Which of 9 crystals that contain zinc has an effective electron mass of 0.23 mₑ, within 0.01 mₑ? The effective electron mass was calculated with PBE in CP2K, one candidate at a time. The crystal structures were relaxed beforehand with PBEsol, a different method from the one used for the values here.

For reference, here is the minimum direct gap of every candidate, taken from previous calculations.

| candidate | minimum direct gap (eV) |
|---|---|
| Zn6Te5Se (P3m1) | 0.73 |
| MgZn7Te8 (Pm) | 1.33 |
| HfZn4SiO8 (I-4) | 2.58 |
| Mg6ZnO7 (R-3m) | 3.50 |
| Mg3ZnO4 (C2/m) | 3.58 |
| MgZnSn2O6 (R3) | 2.08 |
| MgZn3O4 (Amm2) | 1.30 |
| MgZn7O8 (Pm) | 1.02 |
| MgZnO2 (R-3m) | 2.85 |

Earlier data on crystals that contain zinc point the way here. Those with a larger minimum direct gap mostly show a larger effective electron mass.

1. A first calculation for Mg6ZnO7 yields an effective electron mass of 0.42 mₑ.
2. The result lies above the target. We therefore moved to a smaller minimum direct gap and tried MgZn7Te8 (1.33 eV), which gives 0.10 mₑ.
3. The last two results, joined by a straight line, suggest a minimum direct gap of about 2.21 eV. The nearest candidate still available is MgZnSn2O6 at 2.08 eV. It gives 0.23 mₑ.

That settles it. This crystal is the one looked for, after three runs in total.